Target for this search: a mean nearest-neighbour distance of 2.221 Å, within 0.010 Å, among 11 crystals of space group Cmcm that contain boron. Candidates are calculated in turn with r2SCAN in GPAW 26.7.0.

Below, each candidate is listed with its known mean atomic mass.

```
candidate  mean atomic mass (u)
TiB                       29.34
NiB                       34.75
ReB                       98.51
WB                        97.33
ScZrBC2                   34.20
AlMoB                     44.58
Re3B                     142.36
VB                        30.88
Fe3NiB2                   41.31
MoB                       53.38
NaBF4                     18.30
```

Earlier results for crystals of space group Cmcm that contain boron show that those with a higher mean atomic mass mostly have a larger mean nearest-neighbour distance. This guides the choice among the candidates.

A first calculation on ReB yields 2.026 Å. Too low. Next is Re3B, whose mean atomic mass of 142.36 u is higher, with a result of 2.220 Å. Here the result is within the tolerance around the target 2.221 Å, so this is the crystal sought.